## Tuning the transverse strain of NiGe (Pnma) by strain along [100] under uniaxial stress

Aim: find the strain along [100] under uniaxial stress at which NiGe (Pnma) has a transverse strain of -0.304 %, within 0.060 %. The runs use PBE in the unnamed code. The set-up allows -1.6, -0.8, +0.8 and +1.6 % only, so any answer has to come from one of these.

The first run, at -1.6 %, gives 0.615 %. Current result too high. Physically, a crystal that is stretched in one direction usually shrinks across it. That points towards +0.8 %, which returns -0.289 %. That is within the tolerance of the target, so the search stops here after two runs.